The question here is which of 12 crystals of four elements has a formation energy of -2.256 eV/atom, within 0.050 eV/atom. The formation energy is calculated with PBE in GPAW 26.7.0, one candidate at a time.

The following table gives the volume per atom of the candidates, as found in earlier calculations.

| candidate | structure | volume per atom (Å³) |
|---|---|---|
| BiSbTe2S | C2/m | 33.700 |
| TiVW2Si4 | Pmm2 | 14.603 |
| Ge3SnTe3Se | Cm | 28.126 |
| SrAl2PbO6 | Imm2 | 11.100 |
| CoPtRu2Si8 | P4mm | 14.908 |
| GeBiSbTe4 | I-4m2 | 32.978 |
| TiPtRuSi2 | I-4m2 | 15.393 |
| MgZn2HgO4 | P3m1 | 13.594 |
| BeGeAsP | Pm | 19.097 |
| HgSnTeSe | P4/mmm | 28.398 |
| CoPd3Si2Ge2 | Pm | 14.991 |
| AlAuAsBr | R3m | 26.872 |

The choice is guided by a trend seen in earlier results for crystals of four elements: a larger volume per atom mostly comes with a higher formation energy.

We begin with MgZn2HgO4, which gives -1.378 eV/atom.

Being above the target, this points to a smaller volume per atom, so we try SrAl2PbO6 at 11.100 Å³. It yields -2.259 eV/atom.

This is the crystal we wanted, and the search ended after two runs.